# Search over strain along [100] under uniaxial stress for a target minimum direct gap of K2PO3F (Pnma)

To find out which strain along [100] under uniaxial stress brought the minimum direct gap of K2PO3F (Pnma) to 6.51 eV (within 0.01 eV), I did a series of calculations in GPAW 26.7.0 with HSE06@PBE. Before these runs, the structures had already been relaxed with r2SCAN. I was limited to runs at -1.2, 0, +1.2 and +2.4 %, so no intermediate settings were tried.

My first run was at +2.4 %. It gave 6.39 eV.

The result from the first run, made at an end setting, was too low. Because no setting existed past that end, the search could only continue in one direction, and +1.2 % gave 6.43 eV.

From a linear estimate based on the last two runs, the target lay at about -1.2 %. I used -1.2 %, the nearest setting available, and got 6.51 eV.

That was within the tolerance of the target, so the search stopped there.